Biaxial strain in the (010) plane as a route to a target mean nearest-neighbour distance in TaNbP2 (Imm2)

At which biaxial strain in the (010) plane does the mean nearest-neighbour distance of TaNbP2 (Imm2) reach 2.5008 Å, within 0.0010 Å? Calculations with LDA in GPAW 26.7.0 answer this. Runs could be performed at -1, -0.5, 0, +0.5 and +1 % and at no other settings.

A first calculation at 0 % gives 2.4987 Å.

The value so far was too low. Since stretching a crystal usually moves its atoms apart, the next run moved to +1 %, which gave 2.5094 Å.

With the target bracketed by the runs at 0 % and +1 %, the next choice is +0.5 %. It gives 2.5041 Å.

The search therefore ends without a match. Its closest result is 2.4987 Å, obtained with 0 %. The target of 2.5008 Å lies between the results for 0 % and +0.5 %, and a straight line through them would reach it at roughly +0.19 %.